## Biaxial strain in the (0001) plane needed for Al4Se3S (P3m1) to reach a target band gap

Calculations with PBE+D3(BJ) in GPAW 26.7.0 were run to find the biaxial strain in the (0001) plane that brought the band gap of Al4Se3S (P3m1) to 0.985 eV within 0.007 eV. Only the settings 0, +0.8, +1.6 and +2.4 % were available for runs.

A first calculation at +0.8 % returned 1.084 eV. The first value was above the target. A probe at 0 % was made next and yielded 1.135 eV.

A straight line through the last two runs reached the target at about +2.35 %. The nearest available setting was +2.4 %, which gave 0.987 eV. The result met the target of 0.985 eV within the tolerance, so no further runs were made.